This page follows a search among 13 crystals of space group Pna2_1 for a lattice parameter b of 8.4389 Å, within 0.0800 Å. Each candidate gets its own SevenNet-l3i5 calculation in SevenNet.

For each candidate we already know the mean atomic mass, as listed below.

| candidate | mean atomic mass (u) |
|---|---|
| CsAlSiO4 | 36.00 |
| ZnSnN2 | 53.03 |
| MgSiP2 | 28.58 |
| MgGeAs2 | 61.69 |
| MgSiAs2 | 50.56 |
| MgGeP2 | 39.72 |
| ZnSiN2 | 30.37 |
| InAgS2 | 71.70 |
| LiInS2 | 46.47 |
| MgSiN2 | 20.10 |
| LiGaO2 | 27.17 |
| SiO2 | 20.03 |
| MgGeN2 | 31.24 |

Among crystals of space group Pna2_1, a higher mean atomic mass mostly goes with a larger lattice parameter b, according to earlier results. This guides which candidate we try. First comes SiO2, with a result of 7.1385 Å. This is too low, so we move to a crystal with a higher mean atomic mass: MgGeP2, with 39.72 u. It gives 8.1400 Å. A straight line through the last two results puts the target at a mean atomic mass of about 45.60 u. Of the crystals left, LiInS2 comes nearest, with 46.47 u. It gives 8.1777 Å. Since the value is too low, we try MgSiAs2, which has a higher mean atomic mass (50.56 u). It gives 8.3908 Å. This is the crystal we look for, and no further candidates are needed.